# Screening crystals that contain arsenic for a target maximum zone-centre phonon frequency without LO shift

The target was a maximum zone-centre phonon frequency without LO shift of 321.2 cm⁻¹, within 10.0 cm⁻¹. The candidates were 9 crystals that contain arsenic. I calculated one at a time, with PBE+D3(BJ) in CP2K.

Below is what earlier calculations give for the bulk modulus of each candidate.

```
candidate   structure  bulk modulus (GPa)
GaBSbAs           R3m                  79
AlInBiAs         Pmm2                  49
InBSbAs           R3m                  69
GaIn2Sb2As       Imm2                  47
AlInSbAs         P3m1                  53
GaInAsP           R3m                  66
Cd2AsCl          P3m1                  31
AlBSbAs           R3m                  80
Al2SbAs          P3m1                  60
```

For crystals that contain arsenic, earlier results show a clear trend. A higher bulk modulus usually means a higher maximum zone-centre phonon frequency without LO shift. So I picked candidates with that in mind.

1. I started with InBSbAs, which gave 599.3 cm⁻¹.
2. The result was above the target. So I went to a lower bulk modulus and chose GaIn2Sb2As (47 GPa). That gave 238.3 cm⁻¹.
3. From the last two results, a linear estimate suggests a bulk modulus of about 52 GPa. So I ran AlInSbAs, whose bulk modulus of 53 GPa is closest. That gave 343.2 cm⁻¹.
4. Drawing a straight line through the last two points gives a bulk modulus of roughly 52 GPa. AlInBiAs, at 49 GPa, is the nearest one left. It gave 313.3 cm⁻¹.

That matches 321.2 cm⁻¹ within the tolerance. This is the one. It took four runs.